## Picking one of the films with (100) faces by its surface energy

We search 10 films with (100) faces for a surface energy of 0.46 J/m², allowing 0.03 J/m² either way. One candidate at a time, the surface energy is calculated with PET-MAD-S 1.6+D3(BJ) in UPET. Here are the values of mean nearest-neighbour distance for the candidates, known from earlier calculations.

| candidate | crystal structure | film | mean nearest-neighbour distance (Å) |
|---|---|---|---|
| AlGaO3(100) | C2/m | 20.9 Å | 1.8296 |
| MgZnF4(100) | Cmmm | 13.4 Å | 1.9639 |
| ZnCd2Te3(100) | I-4m2 | 6.9 Å | 2.6991 |
| Sr4MgZnN4(100) | Cmmm | 5.4 Å | 2.1521 |
| Ga3As2P(100) | Pmn2_1 | 7.9 Å | 2.3786 |
| Mg2SiSnN4(100) | I-4 | 7.1 Å | 1.8480 |
| Cd2SeS(100) | Pmn2_1 | 6.4 Å | 2.5122 |
| NbVO5(100) | Pmn2_1 | 7.4 Å | 1.7275 |
| GaIn4As5(100) | Imm2 | 8.6 Å | 2.5471 |
| Al2BAsP2(100) | I-4m2 | 3.6 Å | 2.0956 |

Among films with (100) faces, a larger mean nearest-neighbour distance usually goes with a lower surface energy, according to earlier results. This helps us decide which candidate to try next. The search opens with Al2BAsP2(100), whose calculated surface energy is 0.76 J/m². The value lies above the target, so we turn to Sr4MgZnN4(100), whose mean nearest-neighbour distance of 2.1521 Å is larger. It comes out at 0.66 J/m². The result is above the target. We therefore move to a larger mean nearest-neighbour distance and try Ga3As2P(100) (2.3786 Å), which gives 0.88 J/m². With Ga3As2P(100) we ended up further from the target, contrary to the rule of thumb. Clearly mean nearest-neighbour distance does not decide everything, and we continue. We are too high, which points to a crystal with a larger mean nearest-neighbour distance. With 2.5471 Å, GaIn4As5(100) fits, and it gives 0.69 J/m². That is too high, so next we take a crystal with a larger mean nearest-neighbour distance: ZnCd2Te3(100), whose mean nearest-neighbour distance is 2.6991 Å. It gives 0.44 J/m². So this crystal is the one we were searching for, and we can stop here.